We sought the biaxial strain in the (001) plane at which Cd4Te3Se (P-43m) had a volume per atom of 31.96 Å³, within 0.03 Å³, and answered the question with PBEsol in GPAW. Calculations could be performed at -1.6, -0.8, 0, +0.8 and +1.6 %, and at these settings alone.

The search began at +1.6 %, where the value came out at 32.63 Å³. Because stretching a crystal usually gives it more volume, and the value up to this point was too high, 0 % was taken as the next setting. It yielded 32.33 Å³. A straight line through the two most recent runs met the target at roughly −1.97 %. Since −1.6 % was the nearest available setting, it was taken next. It gave 31.98 Å³. With this value inside the tolerance, the search was complete after three runs.

All calculations mentioned in this section appear below, listed in the sequence in which they were run.

```
strain (%),volume per atom (Å³)
1.6,32.63
0,32.33
-1.6,31.98
```